Looking through crystals of space group C2/m for the right minimum direct gap

Among 10 crystals of space group C2/m, we looked for a crystal whose minimum direct gap came to 4.367 eV, to within 0.100 eV, running HSE06@PBE in GPAW 26.7.0 for one candidate at a time. We did not relax the structures in these runs. That had been done beforehand with PBE. What we knew going in was the mean atomic mass of each candidate, shown below.

```
candidate,mean atomic mass (u)
HfSnO4,60.20
K2LaLuS4,65.04
Na2LaLuS4,61.01
YAlO3,32.78
Cs2LaLuS4,88.49
Si4Ge,36.99
Rb2LaLuS4,76.63
Pb8Te7Se,164.36
Ca4SeCI2,63.14
Na5I2Cl3,47.51
```

For crystals of space group C2/m, earlier results suggested that when the mean atomic mass was higher, the minimum direct gap was mostly smaller. That steered the choice.

We picked YAlO3 to start with, and it came out at 5.817 eV. That was too high, so the next crystal had a higher mean atomic mass. It was K2LaLuS4, with 65.04 u, and it gave 3.518 eV. From the last two results, a straight line gave about 53.13 u as the mean atomic mass to aim for. Among the remaining crystals Na5I2Cl3 was closest, at 47.51 u, and it gave 4.422 eV. So this crystal was the one, and the search ended.